The band gap on the k-point mesh of 11 crystals that contain cobalt is to be calculated with PBE+U in VASP, one candidate at a time, until one meets 2.9 eV within 0.1 eV. A gap below 0.1 eV counts as zero.

Earlier calculations provide the formation energy for every candidate, as summarised below.

```
candidate,structure,formation energy (eV/atom)
CsRb2Co3F9,C2,-2.63
K2Co2B2O7,P-31c,-2.06
Li2HfCoF8,I-4,-3.40
K4Co2NiO6,C2/m,-1.48
SmEuCo10,Pmmm,0.02
Li5Fe5Co2O12,C2,-1.81
CoIr3O6,Cmmm,-1.08
Ba2CoB2O6,C2/m,-2.81
MgZn4Co3O8,P3m1,-1.75
Cs3RbCo2O5,C2/c,-1.50
Li3CoNi4O8,C2/m,-1.51
```

Earlier results for crystals that contain cobalt show that those with a higher formation energy mostly have a smaller band gap on the k-point mesh, and this guided the choice of candidates.

Starting with SmEuCo10, the calculated band gap on the k-point mesh is 0.0 eV. The value falls short of the target, so the next candidate has a lower formation energy. This is Li5Fe5Co2O12, with -1.81 eV/atom, and it gives 1.4 eV. To raise the result, we choose a crystal with a lower formation energy, Ba2CoB2O6 at -2.81 eV/atom, which gives 2.9 eV. This crystal therefore meets the target of 2.9 eV, which completes the search after three runs.